The target is a band gap of 4.5 eV within 0.1 eV. Candidates are 11 crystals of four elements, calculated successively with PBE0@PBE in GPAW. The calculations use structures previously relaxed with r2SCAN.

For guidance, the mean atomic mass of each candidate is listed:

```
candidate,mean atomic mass (u)
Zn4SiGe3N8 (P1),38.72
AlIn3As2P2 (Fmm2),72.90
MgCd4HgSe6 (Cm),95.70
Al3SbAsP (P3m1),51.43
GaIn2AsP2 (Cm),72.71
SiGe2SnO8 (P-1),35.00
LaHfNO2 (Pmma),72.68
MgCdHgSe3 (P3m1),95.70
LiCNO (R3m),12.24
Ga6SbAs3P2 (Cm),68.90
K2NaSbS4 (I-42m),43.90
```

Earlier results show that crystals of four elements with a higher mean atomic mass mostly have a smaller band gap. The selection follows this trend. First, AlIn3As2P2 is calculated: 2.0 eV. To raise the result, the next candidate has a lower mean atomic mass: SiGe2SnO8 at 35.00 u, yielding 4.5 eV. This is the crystal sought, found after two runs.